Finding a crystal with a chosen density among crystals that contain sodium

We calculate the density of 14 crystals that contain sodium one by one with MS2 in GPAW until one reaches 2.6 g/cm³ within 0.1 g/cm³. For all candidates, the mean atomic mass is known in advance, as the following table shows.

| candidate | structure | mean atomic mass (u) |
|---|---|---|
| Na3LiCl4 | P-43m | 27.2 |
| NaLi2As | Heusler | 27.9 |
| Na4H3I | Pm-3m | 27.7 |
| NaPbI3 | cubic perovskite | 122.2 |
| NaBeAs | P6_3/mmc | 35.6 |
| NaBeP | P6_3/mmc | 21.0 |
| Na2HI | P4/mmm | 43.5 |
| Na3BrCl2 | P-6m2 | 36.6 |
| NaCl | rock salt | 29.2 |
| NaH | rock salt | 12.0 |
| Na2LiInP2 | P-4m2 | 38.3 |
| NaLi2P | Heusler | 17.0 |
| NaBeSb | P6_3/mmc | 51.3 |
| NaCaF3 | cubic perovskite | 24.0 |

For crystals that contain sodium, earlier results link a higher mean atomic mass to a mostly higher density, and the search relies on this link. The search starts at Na4H3I, whose density is 2.1 g/cm³. This is too low, so we turn to a crystal with a higher mean atomic mass: Na2HI, with 43.5 u, which gives 2.6 g/cm³. With this value within the tolerance, the search has found its crystal after two runs.